Our aim is to tune the share of Si replaced by C until the lattice parameter a of SiO2 (P4_12_12) equals 4.7442 Å within 0.0400 Å, with every step computed using MACE-MPA-0 in MACE. For this question we are restricted to runs at 0, 25, 50 and 75 %.

Starting at 50 %, we obtain 4.4890 Å. The value so far lies below the target. Since one run cannot show the direction to go, we try 25 % next and obtain 4.7183 Å. With this result inside the tolerance, the search stops, having taken two runs in total.